The aim was a Fermi velocity of 6.269 ×10⁵ m/s for Rh (fcc), to within 0.010 ×10⁵ m/s, by adjusting the biaxial strain in the (110) plane. The calculations used PBEsol in Quantum ESPRESSO 7.5. Please keep in mind that only -2, -1, 0, +1 and +2 % can be computed. Intermediate settings are not accessible.

At 0 %, the calculation gives 6.149 ×10⁵ m/s. That is too low, and a single run does not show which way to go, so the next run was at −2 %. It gave 6.273 ×10⁵ m/s. This agrees with 6.269 ×10⁵ m/s within the tolerance, so no further runs are needed.